This search looks for the isotropic strain at which TlBiS2 (R-3m) reaches a shortest interatomic distance of 2.845 Å, within 0.003 Å. I ran the calculations with PBE in the unnamed code. The available settings are limited to -3, -2.4, -1.8, -1.2, -0.6 and 0 %, and I have no runs at any other value.

Starting point: -3 %, result 2.815 Å. So far the result is too low. It is known that stretching the lattice lengthens the bonds. On that basis I continued with -1.2 %, which gave 2.846 Å. The result lies within the tolerance of the target, so no further runs are needed.